# Locating the biaxial strain in the (0001) plane at which AlBN2 (P3m1) attains a given density

At what biaxial strain in the (0001) plane does the density of AlBN2 (P3m1) reach 3.25 g/cm³, within 0.01 g/cm³? We answer this with PBEsol calculations in VASP 6.6.1. Runs are limited to -0.75, 0, +0.75 and +1.5 %, and no intermediate settings are available.

Starting at -0.75 %, we obtain 3.37 g/cm³. So far the value is too high. It is known that stretching a crystal usually lowers its density. The search therefore moves to 0 %, which gives 3.33 g/cm³.

From the last two runs, a linear estimate puts the target at roughly +1.50 %. The run at +1.5 %, the nearest available setting, gives 3.25 g/cm³. The result is within the tolerance of the target value, so no further runs are needed.